## Finding the biaxial strain in the (001) plane that gives GaN (rock salt) a chosen volume per atom

Our goal is a volume per atom of 9.49 Å³ for GaN (rock salt), within 0.02 Å³, and the setting we can change is the biaxial strain in the (001) plane. We find it by running PBE calculations in VASP. Before we look for an answer, keep in mind that calculations can only be run at a fixed set of settings, namely -4.5, -3, -1.5 and 0 %.

As a starting point we choose 0 %, and the calculation gives 9.75 Å³. At this point the result is too high. Here a basic fact helps us: stretching a crystal usually gives it more volume. Following it, we choose −1.5 % for the next run and obtain 9.61 Å³. A linear estimate from the last two runs puts the target at about −2.8 %. The nearest setting we can use is −3 %, which gives 9.48 Å³. That result lies within the tolerance, and we can stop here. The search took three runs.

For reference, here are all the runs from this example, listed in the order they were made.

| strain (%) | volume per atom (Å³) |
|---|---|
| 0 | 9.75 |
| −1.5 | 9.61 |
| −3 | 9.48 |